The question is which of 15 crystals that contain indium has a Young's modulus of 272 GPa, within 9 GPa. The Young's modulus is calculated for one candidate at a time with MACE-MPA-0 in MACE. Earlier calculations provide the formation energy for all candidates. The table gives them.

```
candidate	structure	formation energy (eV/atom)
AlGa3InBP6	P1	-0.30
Ga2In4AsP5	Cm	-0.29
AlGaIn2Sb4	R3m	-0.12
Ga2In4As3P3	P1	-0.28
AlInO3	R-3c	-2.35
Al3In3AsP5	Pmm2	-0.41
In3AuSn	Cm	-0.06
Ga4In2Au3	P-3m1	-0.23
AlGa2InSb3P	Pm	-0.17
YAl4InN6	Cm	-1.11
Y3Al4InO12	R3	-3.02
ScAl5In2N8	P2/m	-0.86
GaIn5As3N3	Cm	0.00
Sc2AlIn2N5	C2/m	-0.85
In2Cd3O6	R3m	-1.38
```

Among crystals that contain indium, a higher formation energy mostly goes with a lower Young's modulus. This rule comes from earlier results. It is used to pick the next candidate.

The first candidate is ScAl5In2N8. Its Young's modulus comes out as 324 GPa. The value is too high. The search moves to a higher formation energy. For AlGa3InBP6, with -0.30 eV/atom, the result is 102 GPa. If the last two results are joined by a straight line, the target corresponds to a formation energy of roughly -0.73 eV/atom. Among those not yet calculated, Sc2AlIn2N5 (-0.85 eV/atom) is nearest, and the result is 271 GPa. With this result the search is complete after three runs. This crystal is the answer.